### Matching a target effective electron mass within a set of crystals of space group P3m1

Using PBE in GPAW, we went through 10 crystals of space group P3m1 one candidate at a time, looking for one with an effective electron mass of 0.43 mₑ, within 0.01 mₑ. Each candidate's band gap is already available from earlier calculations, and we list these values here.

```
candidate   band gap (eV)
Sr3SiSe              0.49
Zn5Hg3S8             0.53
Y2Al5BN8             1.56
CaZn2O3              1.14
Ba2TeO               1.35
BaTi3Pb2O9           2.54
Zn5HgSe3S3           0.77
Zn4TeSe3             0.46
Zn3Cd5SeS7           0.66
MgHgS2               0.83
```

Earlier work on crystals of space group P3m1 shows that their band gap and effective electron mass mostly rise together: a larger band gap tends to mean a larger effective electron mass. This informs our choice. The search starts with Zn3Cd5SeS7, which gives 0.12 mₑ. Being below the target, this calls for a candidate with a larger band gap. CaZn2O3, at 1.14 eV, gives 0.25 mₑ. A straight line through the last two results puts the target at a band gap of about 1.80 eV. Of the candidates left, Y2Al5BN8 comes nearest, with 1.56 eV, and it gives 0.34 mₑ. Since the value is too low, the next candidate should have a larger band gap. We chose BaTi3Pb2O9, with 2.54 eV, and found 1.56 mₑ. None of the candidates left untried has a band gap between 1.56 eV and 2.54 eV, which is where the results and the search rule place the crystal we want. We therefore close the search without a match. Of all the crystals computed, Y2Al5BN8 came nearest, at 0.34 mₑ.